For Al2GaAs3 (P3m1), we look for the biaxial strain in the (11-20) plane at which the density comes to 4.13 g/cm³, allowing 0.01 g/cm³ either way. We use PBEsol in GPAW for each calculation. The available settings are -2, -1, 0, +1 and +2 %, and runs can only be done at these values.

Our first run is at 0 %. It gives 4.20 g/cm³. The value so far is too high. Since stretching a crystal usually lowers its density, the next run uses +2 %, and it gives 4.08 g/cm³.

A straight line through the last two runs reaches the target at about +1.2 %. The nearest setting available is +1 %, and it gives 4.14 g/cm³. That is close enough to the target of 4.13 g/cm³, so the search stops here after three runs.